### Searching over biaxial strain in the (0001) plane for a target in-plane stress in Mg2In3Ag3 (P-6m2)

Our question: at what biaxial strain in the (0001) plane does the in-plane stress of Mg2In3Ag3 (P-6m2) reach -0.551 GPa, within 0.100 GPa? We answer it with PET-OMat-S calculations in UPET. We can only run the calculation at a fixed set of settings. These are -2.4, -1.2, +1.2 and +2.4 %.

We start at +1.2 %. The result is 0.597 GPa. So far the value is too high. Since more stretching needs more tensile stress, the search moves to -1.2 %. That run gives -0.580 GPa. This is within the tolerance, and the search ends. In total we made two runs.